### Selecting from crystals that contain vanadium by bulk modulus

Target: a bulk modulus of 260 GPa, tolerance 6 GPa, among 13 crystals that contain vanadium. The calculations use SevenNet-0 in SevenNet and treat one candidate at a time. The table lists the formation energy of every candidate, taken from earlier calculations.

| candidate | structure | formation energy (eV/atom) |
|---|---|---|
| ZrTiVN3 | P-3m1 | -1.4189 |
| SrVBi2 | I4/mmm | -0.2424 |
| Zr2V2WMo | C2/m | -0.1427 |
| VNi4Si10 | R-3m | -0.3258 |
| VCr2N3 | P-6m2 | -0.6828 |
| VSiGe | I4mm | -0.2584 |
| HfV3CN3 | P4mm | -1.0421 |
| Ti2Ta2NbVC6 | Amm2 | -0.6887 |
| ZrVN2 | P-6m2 | -1.2165 |
| V2Ni2N | P4/mmm | -0.4187 |
| V6SnPb | Pm-3 | 0.1098 |
| TaNbVN3 | P-6 | -0.8578 |
| ThVB4 | Cmmm | -0.7090 |

Earlier results for crystals that contain vanadium show a trend: as the formation energy grows, the bulk modulus mostly falls. This trend steers the choice of the next candidate.

1. The candidate ThVB4 goes first and gives 224 GPa.
2. The result stays under the target. The next candidate, TaNbVN3, has a lower formation energy (-0.8578 eV/atom) and gives 257 GPa.

This crystal is the one the search looks for, and the search ends after two runs.